At what share of S replaced by Te does the lattice parameter b of Zn3Hg2Se2S3 (R3m) reach 4.27 Å, within 0.02 Å? To be settled by PET-OMat-S calculations in UPET. The available settings are 0, 33.3, 66.7, 83.3 and 100 %. No runs are possible between or beyond them.

Run 1, at 83.3 %, gives 4.33 Å. That is above the target. With only one point the direction is unclear, so a second run at 100 %, giving 4.39 Å. The last two runs, joined by a straight line, meet the target at roughly 67 %. Using 66.7 %, the nearest available, gives 4.28 Å. That meets the target of 4.27 Å within tolerance. No further runs needed.